The elastic constant C12 of crystals that contain lanthanum and the search for a wanted value

Among 13 crystals that contain lanthanum, the task is to identify a crystal whose elastic constant C12 equals 110 GPa within 4 GPa. Each candidate in turn is calculated with MACE-MPA-0+D3(BJ) in MACE. Earlier calculations provide the formation energy of each candidate, and the table below summarises them.

```
candidate	formation energy (eV/atom)
La5YO9 (P3m1)	-3.680
LaTaSi2O8 (I-4m2)	-3.080
La2LuYO6 (P3m1)	-3.696
LaMg2TaO6 (R-3)	-3.117
LaLuO3 (P3m1)	-3.710
NaLaHf2O6 (P4/mmm)	-3.487
CsLaAu4O8 (I-4)	-1.085
NaLaZr2O6 (P4/mmm)	-3.314
LaTi2AgO6 (P4/mmm)	-2.931
La2GeI2 (R-3m)	-1.497
NaLaTi2O6 (P4/mmm)	-3.264
NaLaAu4O8 (I-4)	-1.123
LaLuSc2O6 (R3)	-3.777
```

Among crystals that contain lanthanum, earlier results show that those with a higher formation energy mostly have a lower elastic constant C12. This trend guided the choice of candidates.

For LaLuO3, the first candidate, the elastic constant C12 is 160 GPa. With the result too high, LaTi2AgO6 is chosen next for its higher formation energy of -2.931 eV/atom. It gives 112 GPa. With this result the search is complete: this crystal is the one that was looked for, and it took two runs to find it.